Task: among 14 crystals that contain ruthenium, find one whose formation energy is -1.7374 eV/atom, within 0.0700 eV/atom. The formation energy comes from SCAN calculations in VASP, done one at a time.

The table below gives the mean nearest-neighbour distance of every candidate, taken from earlier calculations.

| candidate | structure | mean nearest-neighbour distance (Å) |
|---|---|---|
| TaRuN2 | P-6m2 | 2.170 |
| AgRhRu2 | P3m1 | 2.594 |
| RuSi | CsCl type | 2.509 |
| YRuBi | half-Heusler | 2.859 |
| Ni2RuGe | Heusler | 2.496 |
| CoRuSi2 | P4/mmm | 2.422 |
| RuSi | P2_13 | 2.380 |
| RuWO4 | Cmmm | 1.954 |
| RuWO4 | P-42_1m | 1.926 |
| TiAlRu | Amm2 | 2.558 |
| FeRuSi4 | P4/mmm | 2.348 |
| RuSi | rock salt | 2.410 |
| RuW | WC type | 2.710 |
| NiRuSi2 | P4/mmm | 2.444 |

Earlier results for crystals that contain ruthenium show that those with a larger mean nearest-neighbour distance mostly have a higher formation energy. This guides the choice of the next candidate.

The first candidate is AgRhRu2. Its formation energy comes out as 0.1642 eV/atom. The value lies above the target, so the next candidate needs a smaller mean nearest-neighbour distance. RuWO4 (P-42_1m), with 1.926 Å, gives -1.7681 eV/atom. This crystal meets the target, which ends the search after two runs.